Adjusting biaxial strain in the (010) plane to reach a target mean nearest-neighbour distance in Ir3Te5Se (Cm)

Target for this search: a mean nearest-neighbour distance of 2.6260 Å for Ir3Te5Se (Cm), within 0.0020 Å, set by choosing the biaxial strain in the (010) plane. The runs are done with PET-MAD-S 1.6 in UPET. We can run the calculations at -1.6, -0.8, 0, +0.8 and +1.6 %, and at no other settings.

At 0 %, the first result is 2.6105 Å. At present the value is too low. Physics tells us that stretching a crystal usually moves its atoms apart, so +1.6 % comes next. Its result is 2.6269 Å. Here the result falls within the tolerance around the target 2.6260 Å, and the search ends.